Selecting from crystals of space group R3m on the basis of Fermi velocity

The aim is to identify, from 12 crystals of space group R3m, a crystal whose Fermi velocity equals 2.6 ×10⁵ m/s with a tolerance of 0.3 ×10⁵ m/s. Candidates are calculated one after another with r2SCAN+SOC in the unnamed code. The calculations employ structures relaxed in advance with r2SCAN. The candidates and their known values of the mean atomic mass are given in the following table.

| candidate | mean atomic mass (u) |
|---|---|
| GaAgSn | 98.8 |
| TiWCN | 64.4 |
| TiMoCN | 42.5 |
| AgAuSn | 141.2 |
| ZrNbC | 65.4 |
| CuAgSn | 96.7 |
| TiTaC | 80.3 |
| TiVC | 36.9 |
| TiNbC | 50.9 |
| HfNbC | 94.5 |
| TiMoC | 51.9 |
| NbAlC | 44.0 |

For crystals of space group R3m, earlier data suggest that the Fermi velocity is mostly higher where the mean atomic mass is higher, which is used to direct the search.

TiMoCN is calculated first and gives 5.4 ×10⁵ m/s. The result is above the target, so TiVC, with a lower mean atomic mass of 36.9 u, is calculated next and gives 2.8 ×10⁵ m/s. As this matches the target within the tolerance, the crystal sought has been found and the search terminates.